Si3Sn (P3m1): solving for the share of Si replaced by Pb at a given volume per atom

Question: at which share of Si replaced by Pb does the volume per atom of Si3Sn (P3m1) reach 32.4 Å³, within 0.8 Å³? We answer it with calculations using LDA in VASP. The available settings are 0, 33.3, 66.7 and 100 %. There are no runs at any other setting.

Starting point: 100 %, which gives 38.3 Å³. We started at one end of the settings and landed too high. So the search continues on the only side left, with 33.3 %, giving 27.5 Å³. Draw a straight line through the last two points: it hits the target near 64 %. We take 66.7 %, the closest setting, and get 32.7 Å³. That is within the tolerance, so the search stops here.